Question: at which biaxial strain in the (11-20) plane does the density of AlBN2 (R3m) reach 3.42 g/cm³, within 0.01 g/cm³? Calculations with PBEsol in VASP answer it. Runs are available only at -3, -2, -1 and 0 %.

The search starts at −1 %. The result is 3.38 g/cm³.

Current value: too low. It is known that stretching a crystal usually lowers its density. That points to −2 %, which gives 3.42 g/cm³.

This is within the tolerance. The search ends.